Looking through crystals of three elements for a given net spin moment per atom

We have 9 crystals of three elements and want one whose net spin moment per atom is 0.751 μB, give or take 0.060 μB. We calculate the net spin moment per atom for one candidate after another with PBE+U in VASP.

From earlier calculations we already have the volume per atom of each candidate, and we put them in a table.

```
candidate  structure  volume per atom (Å³)
Fe6HgO8        Fm-3m                 14.82
VGa3O6            R3                 10.29
V2Cr2O7         Ima2                 11.08
GdMn4In8      I4/mmm                 20.87
EuICl           Pnma                 31.47
GdCd4Pd         Cmcm                 23.19
GdCrBi3         Pbcm                 27.29
FeAuF3          C2/c                 14.75
NbCoF7        P2_1/m                 14.96
```

If we look at earlier results for crystals of three elements, a larger volume per atom mostly comes with a larger net spin moment per atom. We choose the next candidate with that in mind.

We begin with Fe6HgO8 and get 1.467 μB.

That lands too high. We choose VGa3O6, which has a smaller volume per atom of 10.29 Å³, and get 0.000 μB.

The linear estimate from our last two results points to a volume per atom of about 12.61 Å³. We take V2Cr2O7, nearest at 11.08 Å³, and get 0.727 μB.

This crystal fits 0.751 μB, and the search ends here after three runs.